## Finding the strain along [100] under uniaxial stress at which SrPt2As2 (P4/nmm) reaches a target density

This section seeks the strain along [100] under uniaxial stress that brings the density of SrPt2As2 (P4/nmm) to 10.43 g/cm³, within 0.01 g/cm³. The calculations are done with PET-MAD-S 1.6 in UPET. Only the settings -1.5, -0.75, 0, +0.75 and +1.5 % were available for the runs.

First, 0 % is tried, giving 10.40 g/cm³. It is known that stretching a crystal usually lowers its density. With the present value too low, the next run therefore uses -1.5 %, which yields 10.46 g/cm³. A straight line through the last two runs reaches the target at about -0.75 %. The nearest available setting is -0.75 %, and it gives 10.43 g/cm³. The tolerance is satisfied at this point, which concludes the search.